The question is which share of B replaced by Ga brings the band gap of BN (P-6m2) to 5.1 eV within 0.2 eV. It is answered by runs with DD-PBE0 in VASP 6.6.1. All calculations start from structures relaxed with r2SCAN+rVV10. Results can be obtained at 0, 16.7, 50, 83.3 and 100 % only.

The search begins at 50 %, which gives 4.2 eV. The result is too low, and one run cannot show the direction. So the next run is at 0 %, which gives 6.3 eV. By a straight line through the last two results, the target lies at about 29 %. The nearest setting available is 16.7 %. There the result is 5.2 eV. This is within the tolerance. The search ends.